The candidates are 11 crystals that contain tellurium. The goal is a density of 6.14 g/cm³, within 0.10 g/cm³. We calculate the density of one candidate after another, with PBEsol in GPAW.

Each candidate's mean atomic mass is known in advance. It is given below.

| candidate | mean atomic mass (u) |
|---|---|
| Ge3Sn2Te4Se (Cm) | 104 |
| ZrGeTe4 (Cmc2_1) | 112 |
| Sn5PbTeSe2S3 (Cm) | 99 |
| Ti2Te2O (P-6m2) | 73 |
| Cr3Ag2TeSeS5 (P3) | 62 |
| Hg4TeSeS2 (P3m1) | 134 |
| Zn6TeS5 (P31m) | 57 |
| InTlTeSe (Ima2) | 131 |
| Li2SnTe3 (Cc) | 86 |
| Zn2Cd2SnTe5 (P1) | 111 |
| Cd6TeSeS4 (P3m1) | 84 |

Among crystals that contain tellurium, earlier results link mean atomic mass and density. A higher mean atomic mass mostly means a higher density. We pick candidates on that basis. The calculation for InTlTeSe comes first. It gives a density of 7.47 g/cm³. The value is too high. A lower mean atomic mass should help, so we try Sn5PbTeSe2S3 (99 u). It gives 6.32 g/cm³. The last two results give a straight line. The target lies at a mean atomic mass of about 94 u. Of the candidates left, Li2SnTe3 is closest (86 u). It gives 4.50 g/cm³. Step back over the results. The rule and the values so far bound the mean atomic mass from 86 u to 99 u. No untried candidate fits inside these bounds. Best value reached: 6.32 g/cm³, for Sn5PbTeSe2S3. Runs made in total: three runs.